Identification of a crystal with a specified maximum zone-centre phonon frequency without LO shift among crystals that contain indium

This record covers a search among 17 crystals that contain indium for a maximum zone-centre phonon frequency without LO shift of 612.1 cm⁻¹ within 30.0 cm⁻¹. The maximum zone-centre phonon frequency without LO shift of each candidate was calculated individually, using PBEsol in VASP.

Earlier calculations had given the following values of mean nearest-neighbour distance for the candidates.

<table>
<tr><th>candidate</th><th>mean nearest-neighbour distance (Å)</th></tr>
<tr><td>Ga2InCu (P4/mmm)</td><td>2.871</td></tr>
<tr><td>In2CuAg (P-6m2)</td><td>2.782</td></tr>
<tr><td>InAuGe (half-Heusler)</td><td>2.769</td></tr>
<tr><td>Ga2In3P5 (R3m)</td><td>2.438</td></tr>
<tr><td>InH2F (P4/mmm)</td><td>1.947</td></tr>
<tr><td>In2O3 (R-3c)</td><td>2.133</td></tr>
<tr><td>ScInW2O8 (P-3m1)</td><td>1.899</td></tr>
<tr><td>NaInS2 (R-3m)</td><td>2.694</td></tr>
<tr><td>In2CdS4 (I-4)</td><td>2.482</td></tr>
<tr><td>InCu3O2 (R-3m)</td><td>1.940</td></tr>
<tr><td>Al2In3As3P2 (Cm)</td><td>2.482</td></tr>
<tr><td>InBSbAs (P3m1)</td><td>2.286</td></tr>
<tr><td>In5SbAs2P2 (I-4m2)</td><td>2.615</td></tr>
<tr><td>In2BiSb (R3m)</td><td>2.849</td></tr>
<tr><td>Al3InAs2P2 (P-4m2)</td><td>2.434</td></tr>
<tr><td>Sc2GaInS6 (R3)</td><td>2.482</td></tr>
<tr><td>In2TeSe (R-3m)</td><td>2.962</td></tr>
</table>

Earlier results for crystals that contain indium showed that those with a larger mean nearest-neighbour distance mostly had a lower maximum zone-centre phonon frequency without LO shift. This trend was used to choose the next candidate. Run one was done for Ga2InCu and gave 164.6 cm⁻¹. Too low. The next candidate, In2CdS4, had a smaller mean nearest-neighbour distance (2.482 Å) and gave 319.0 cm⁻¹. Since the value fell short of the target, In2O3 was chosen for its smaller mean nearest-neighbour distance of 2.133 Å. The result was 588.9 cm⁻¹. The result met the target of 612.1 cm⁻¹ within the tolerance, so this was the crystal being sought.